### Tuning the volume per atom of SiSn (Pmma) by means of the biaxial strain in the (010) plane

For SiSn (Pmma), we look for the biaxial strain in the (010) plane giving a volume per atom of 27.039 Å³, accepting results within 0.030 Å³. The calculations use MACE-MPA-0 in MACE. The workflow supports runs at the following settings only: -3, -2, -1 and 0 %.

Starting at -1 % gives a value of 26.839 Å³. At this point the result is too low. It is known that stretching a crystal usually gives it more volume, so the search moves to 0 %, obtaining 27.055 Å³. This lies within the tolerance, so the search ends. Between the runs made, the value of 27.039 Å³ itself would be reached at approximately -0.07 %.